## Picking out one of the crystals that contain selenium by its band gap

Let's find which of 14 crystals that contain selenium reaches a band gap of 0.462 eV, within 0.090 eV. The band gap of each candidate comes from r2SCAN in VASP, one at a time. One thing to keep in mind: the structures were relaxed beforehand with a different method, HSE06+D3.

The mean atomic mass of every candidate is known in advance, so here it is.

```
candidate	structure	mean atomic mass (u)
Bi3SbTe4Se2	Pm	141.70
Bi6Te3Se4S2	Cm	134.45
Se2C	Pbcn	56.65
Bi2Se2S	R-3m	121.59
Ca2Al2Se5	P-3m1	58.78
H4SeCN2	Pmc2_1	15.38
AsSe2	C2	77.62
Bi2Te2Se	R-3m	150.43
Bi6Te3Se4S2	P-1	134.45
Al2Cd2Se5	P-3m1	74.85
Bi4Sb2Te3Se4S2	P-1	122.82
Sb6Te3Se4S2	P-1	99.56
Bi3Sb3Te3Se4S2	P1	117.00
Hf2TiSe5S	P3m1	92.42
```

The choice is guided by earlier results for crystals that contain selenium, in which a higher mean atomic mass mostly came with a smaller band gap.

1. Let's begin with Bi2Se2S. Its band gap is 0.683 eV.
2. Too high. We go to a higher mean atomic mass and take Bi6Te3Se4S2 (Cm), whose mean atomic mass is 134.45 u. That gives 1.302 eV.
3. The rule of thumb doesn't hold for Bi6Te3Se4S2 (Cm): the result got further from the target, so other things matter besides the mean atomic mass. Since that's too high, we look for a higher mean atomic mass. For Bi2Te2Se the mean atomic mass is 150.43 u, and the result is 0.497 eV.

That is within the tolerance, so this crystal is the one we were looking for, found after three runs.